Among 13 crystals that contain scandium, we search for a transverse speed of sound of 2.321 km/s, with a tolerance of 0.100 km/s. The transverse speed of sound is calculated for one candidate after another, with PBEsol in the unnamed plane-wave code. Below is the volume per atom of each candidate. These numbers are from earlier calculations.

```
candidate       structure  volume per atom (Å³)
YSc4InN6               Cm                 11.93
ScInS2           P6_3/mmc                 21.44
ScInN2                 Cm                 14.71
ThSc3          Cu3Au type                 25.26
YSc2In2N5             P-1                 12.36
Sc5GaN6             P-62m                 12.78
Sc3Al3In5BN12        P31m                 12.84
ScSe            NiAs type                 19.86
Sc2Ga4FeGe2        I4/mmm                 16.69
ScH2             fluorite                  8.79
ScIn3N4             Pm-3m                 12.25
Y2ScAg3O6            C2/m                 15.24
ScAgSe2             I-42d                 26.60
```

The choice was guided by earlier results for crystals that contain scandium. In that group, those with a larger volume per atom mostly have a lower transverse speed of sound.

For ScH2, the first candidate, we get 4.870 km/s. The value is too high, so the next crystal needs a larger volume per atom. We try ScInS2 (21.44 Å³) and get 2.769 km/s. We draw a straight line through the last two results. It meets the target at a volume per atom of about 24.14 Å³. The nearest remaining crystal is ThSc3 (25.26 Å³). Its result is 2.297 km/s. This is within the tolerance of the target. So this is the crystal we were looking for.